We look for the pressure that brings the lattice parameter b of HfTi2NiSi4 (Pm) to 3.821 Å, allowing a tolerance of 0.004 Å. The calculations use PBEsol in Quantum ESPRESSO 7.5. Calculations are available only at 0, 5, 10, 15 and 20 GPa, so the answer has to be one of these settings.

We begin at 5 GPa and obtain 3.752 Å. The result lies below the target, and the direction is not yet known, so we add a run at 10 GPa. It gives 3.805 Å.

The last step went the right way but not far enough, so we move on to 20 GPa. It gives 3.832 Å. The linear estimate from the last two runs is about 15.9 GPa. The nearest setting we can use is 15 GPa, giving 3.821 Å. We have thus reached 3.821 Å within the tolerance, and the search finishes here.